# Picking one of the crystals of space group I4/mmm by its maximum zone-centre phonon frequency without LO shift

We want to find, among 8 crystals of space group I4/mmm, one with a maximum zone-centre phonon frequency without LO shift of 319 cm⁻¹, give or take 20 cm⁻¹. I calculate the maximum zone-centre phonon frequency without LO shift with PBE in SIESTA 5.4.2 for one candidate after the other. The table below lists the mean nearest-neighbour distance for each candidate, taken from earlier calculations.

\begin{tabular}{lr}
\hline
candidate & mean nearest-neighbour distance (Å) \\
\hline
CaMnSb2 & 2.977 \\
Sc2GaN3 & 2.189 \\
Al3Mo & 2.697 \\
Cs3Rb2I3Br2 & 3.611 \\
Zr2Ag & 3.029 \\
BaRu2As2 & 2.668 \\
CaSc2CO2 & 2.239 \\
BaAu2S2 & 2.864 \\
\hline
\end{tabular}

Earlier results for crystals of space group I4/mmm show that those with a larger mean nearest-neighbour distance mostly have a lower maximum zone-centre phonon frequency without LO shift, so I used that to guide the choice.

I started with Sc2GaN3, which gave 619 cm⁻¹. Too high, so the search moved to a larger mean nearest-neighbour distance. The next candidate, BaAu2S2 with 2.864 Å, gave 221 cm⁻¹. A linear estimate from the last two results points to a mean nearest-neighbour distance of about 2.698 Å. I took Al3Mo, the nearest of those left with 2.697 Å, and got 372 cm⁻¹. The short version is that the search found nothing. Its guiding rule and the values we have so far point to a mean nearest-neighbour distance between 2.697 Å and 2.864 Å for the crystal we are after. Among the candidates still untried, none has a value in that interval. Of everything we computed, Al3Mo was nearest, at 372 cm⁻¹.